We want to find, among 12 crystals of space group R3m, one whose volume per atom is 31.442 Å³ to within 0.800 Å³. Each candidate is calculated in turn with PBEsol in SIESTA.

We already have the mean atomic mass for all candidates, and it is listed here.

```
candidate    mean atomic mass (u)
GaAgSO                      56.41
NaAlBrN                     35.97
GaAlSb2                     85.06
TaWN                       126.27
GaB3As4                     50.23
GaInBi2                    150.63
MgSe                        51.64
Zn4TeSeS2                   66.53
AlIn4Sb3As2                100.14
ZrZnSb2                    100.03
InGaZnO4                    44.85
TlSbPBr                    109.25
```

For crystals of space group R3m, earlier results suggest that the mean atomic mass and the volume per atom mostly rise together, so those with a higher mean atomic mass tend to have a larger volume per atom. This guides the choice.

The first candidate is GaAlSb2, and its volume per atom comes out as 29.383 Å³. Because the result is too low, we choose ZrZnSb2 next, whose mean atomic mass of 100.03 u is higher. Its value is 31.178 Å³. The calculation for ZrZnSb2 gives 31.178 Å³, which meets the target of 31.442 Å³. In total, two runs were needed.